The band gap of MnSe (I-4m2) as a function of the biaxial strain in the (110) plane

The question here is which biaxial strain in the (110) plane brings the band gap of MnSe (I-4m2) to 1.40 eV within 0.01 eV, and we address it with PBE in CP2K 2026.2. Because the runs could be performed only at -3.6, -2.4, -1.2 and 0 %, the search for the wanted value is restricted to these settings.

The search opens with a run at −2.4 %, which gives 1.44 eV. The result lies above the target, and with only one run the direction is unknown, so a second run follows at 0 %, giving 1.52 eV.

Following a linear estimate of about −3.6 % from the last two runs, we take the closest available setting, −3.6 %, which gives 1.40 eV. This lies within the tolerance, so the search ends here.